**Tuning the density of SiGe2Sn (R3m) by strain along [0001] under uniaxial stress**

Problem: for SiGe2Sn (R3m), which strain along [0001] under uniaxial stress brings the density to 4.871 g/cm³ within 0.004 g/cm³? Each trial is a PET-MAD-S 1.6 calculation in UPET. Only the settings -1.6, -0.8, 0, +0.8 and +1.6 % can be used for runs.

A first run at 0 % yields 4.849 g/cm³.

Because stretching a crystal usually lowers its density, a result that is too low calls for −0.8 % next. It gives 4.870 g/cm³. This is within the tolerance, and the search stops here, after two runs.